To find which of 12 crystals of space group R3m reached a longitudinal speed of sound of 5.786 km/s, within 0.100 km/s, candidates were calculated singly with PET-MAD-S 1.6 in UPET 0.3.1. The table below shows the mean nearest-neighbour distance for every candidate, taken from earlier calculations.

```
candidate    mean nearest-neighbour distance (Å)
In4SbAs2P                                 2.6310
TiTaNb2N4                                 2.1519
MgPb3Te2Se2                               3.0385
TlSiP                                     2.4427
In5Sb4As                                  2.7694
TiWPC                                     2.2292
TiRe3Te4S4                                2.4826
Al3GaSb3As                                2.5690
HfMoSiC                                   2.2891
NbAuGeC                                   2.2052
Sr2CdPt                                   3.0014
HfSiC2                                    1.9584
```

This rule held for crystals of space group R3m in earlier results: those with a larger mean nearest-neighbour distance mostly had a lower longitudinal speed of sound. It shaped the order of the search.

The search began with TiRe3Te4S4, which gave 3.485 km/s.

Too low, and the search moved to a smaller mean nearest-neighbour distance, choosing TiTaNb2N4 (2.1519 Å), which gave 6.441 km/s.

According to a linear estimate, the target corresponded to a mean nearest-neighbour distance of about 2.2252 Å. The best match left was TiWPC, at 2.2292 Å, giving 6.318 km/s.

The value was too high, pointing to a larger mean nearest-neighbour distance. The next candidate, TlSiP with 2.4427 Å, gave 4.259 km/s.

A linear estimate from the last two results pointed to a mean nearest-neighbour distance of roughly 2.2844 Å. The closest candidate left was HfMoSiC (2.2891 Å), which gave 5.836 km/s.

This crystal met the target, and the search ended there.